This section records a search among 8 crystals that contain sulfur for one with a density of 3.935 g/cm³, with a tolerance of 0.100 g/cm³. Candidates are calculated one after another with r2SCAN+rVV10 using VASP. The search is guided by the mean atomic mass, known for all candidates and given below.

| candidate | structure | mean atomic mass (u) |
|---|---|---|
| Bi2Te2S | R-3m | 141 |
| Hg3SeS2 | C2 | 124 |
| TiSn2Se2S4 | Cm | 63 |
| ScGe2BiS5 | R3m | 62 |
| PtSnS4 | P2/m | 74 |
| MoSeS | R3m | 69 |
| TaSnSe2S2 | P-3m1 | 87 |
| Mg2ZnCdSeS3 | Cm | 50 |

Among crystals that contain sulfur, a higher mean atomic mass has mostly gone with a higher density in earlier results, and the choice of candidates is guided by this.

For PtSnS4, the first candidate, the density comes out at 5.851 g/cm³.

Since the result exceeds the target, ScGe2BiS5 is chosen next for its lower mean atomic mass of 62 u. Its value is 4.536 g/cm³.

The value is too high. A crystal with a lower mean atomic mass is taken next, Mg2ZnCdSeS3 (50 u), and gives 3.615 g/cm³.

The search ends here without a result. By the rule applied and the data gathered, the mean atomic mass of the wanted crystal ought to lie between 50 u and 62 u. No remaining candidate has a value in this window. The closest approach was 3.615 g/cm³, for Mg2ZnCdSeS3.